# Choice of number of layers for a target band gap of WSe2 (P6_3/mmc)

Runs with rev-vdW-DF2 in Quantum ESPRESSO determine at which number of layers the band gap of WSe2 (P6_3/mmc) comes to 1.143 eV, within 0.030 eV. Calculations are available only at 1, 2, 3 and 5 layers.

The first run, at 1 layer, gives 1.622 eV. With the value of the first run too high at the extreme setting, the search can proceed in one direction only. It continues with 3 layers, giving 1.145 eV. This is within tolerance of the target, 1.143 eV, and the search ends after two runs.